# Selecting from crystals of two elements by volume per atom

Problem: which of 10 crystals of two elements has a volume per atom of 19.3 Å³, within 1.0 Å³? We calculate the volume per atom one candidate at a time, with PBEsol in JDFTx.

The mean atomic mass of each candidate is already known. It is listed below.

| candidate | structure | mean atomic mass (u) |
|---|---|---|
| HgI2 | Cmc2_1 | 151 |
| PbS | Cmcm | 120 |
| CuO | CsCl type | 40 |
| ZrO2 | fluorite | 41 |
| TaS2 | CdI2 type | 82 |
| AlNi | CsCl type | 43 |
| WS2 | P6_3/mmc | 83 |
| RbCl | rock salt | 60 |
| SnO | P4/nmm | 67 |
| CuO | C2/c | 40 |

Earlier results for crystals of two elements show a trend. Those with a higher mean atomic mass mostly have a larger volume per atom. We use this to guide the choice. The search begins with HgI2, which gives 40.1 Å³. This is too high. So we choose a crystal with a lower mean atomic mass: TaS2, with 82 u. It gives 18.9 Å³. This lies within the tolerance. The search therefore stops at this crystal.